**A beginner's guide to choosing among crystals with the spinel structure by isotopically pure lattice thermal conductivity at 300 K**

Using PET-MAD-S 1.6 in UPET, we calculate the isotopically pure lattice thermal conductivity at 300 K of one candidate at a time, looking among 10 crystals with the spinel structure for one that gives 14 W/(m K) within 1 W/(m K).

We already have the mean atomic mass for all the candidates, as listed here.

| candidate | mean atomic mass (u) |
|---|---|
| Mg2SiO4 | 20.10 |
| MgAl2S4 | 29.50 |
| Mg2GeO4 | 26.46 |
| ZnIn2S4 | 60.47 |
| In2CdS4 | 67.18 |
| MgAl2O4 | 20.32 |
| CaIn2O4 | 47.67 |
| MgAl2Se4 | 56.31 |
| MgRh2O4 | 42.02 |
| MgIn2O4 | 45.42 |

Earlier results for crystals with the spinel structure show that those with a higher mean atomic mass mostly have a lower isotopically pure lattice thermal conductivity at 300 K. We can use this to guide our choice.

1. Starting with Mg2GeO4, we get an isotopically pure lattice thermal conductivity at 300 K of 34 W/(m K).
2. We are above the target, so we go to MgIn2O4, whose mean atomic mass of 45.42 u is higher. This gives 25 W/(m K).
3. Too high. The next candidate should have a higher mean atomic mass, so we take MgAl2Se4, at 56.31 u, and get 8 W/(m K).
4. From a linear estimate through the last two points, the target lay near a mean atomic mass of 52.47 u. The nearest candidate left was CaIn2O4, with 47.67 u. Its result was 14 W/(m K).

This lies within the tolerance, so the search ends with this crystal.